One candidate at a time, PET-OMat-S calculations in UPET give the bulk modulus of 9 crystals that contain lanthanum until one reaches 156 GPa, within 5 GPa.

Earlier calculations give the volume per atom of each candidate:

\begin{tabular}{lr}
\hline
candidate & volume per atom (Å³) \\
\hline
LaHfTaO6 (P312) & 14.53 \\
La3Pb (Cu3Au type) & 32.80 \\
LaAl7N8 (P4/mmm) & 10.17 \\
LaGdB12 (Fm-3m) & 10.09 \\
La6AlSb (P4/mmm) & 31.19 \\
La2ScAlO6 (Pm) & 15.53 \\
LaCeSb2Te2 (P4mm) & 30.59 \\
La2BiSb (R-3m) & 36.03 \\
LaPdSb2 (P4/nmm) & 26.00 \\
\hline
\end{tabular}

Among crystals that contain lanthanum, those with a larger volume per atom mostly have a lower bulk modulus, according to earlier results. The choice follows that.

The first candidate is LaHfTaO6. Its bulk modulus comes out as 135 GPa. Below target, so LaAl7N8 is chosen for its smaller volume per atom of 10.17 Å³. It yields 154 GPa. This is the crystal that was looked for.